This search concerned the strain along [100] under uniaxial stress needed for FeCoNi2B4 (Pm) to reach a volume per atom of 7.77 Å³, within 0.01 Å³. The volume per atom was calculated with PBEsol, using VASP 6.6.1. Runs were possible at -3, -1.5, 0, +1.5 and +3 % and at no intermediate or further settings.

A first run was made at 0 % and gave 7.69 Å³. The value so far was too low. Since stretching a crystal usually gives it more volume, the next run used +3 %, which gave 7.78 Å³. The result lay within the tolerance of the target, so the search for 7.77 Å³ was complete after two runs.